# Finding the biaxial strain in the (001) plane at which BaFeCoAs2 (I-4m2) reaches a target volume per atom

The question: at which biaxial strain in the (001) plane does the volume per atom of BaFeCoAs2 (I-4m2) reach 19.80 Å³, within 0.03 Å³? We answer it with PET-OMat-S calculations in UPET. Only -2, -1, 0, +1 and +2 % can be used as settings.

We start at 0 %. The result is 19.89 Å³. The current result is too high. We know that stretching a crystal usually gives it more volume. So we move to -2 %. The result there is 19.66 Å³. Draw a straight line through the last two points. It hits the target near -0.8 %. The next run is at -1 % and gives 19.81 Å³. The result lies within the tolerance, so the search is over.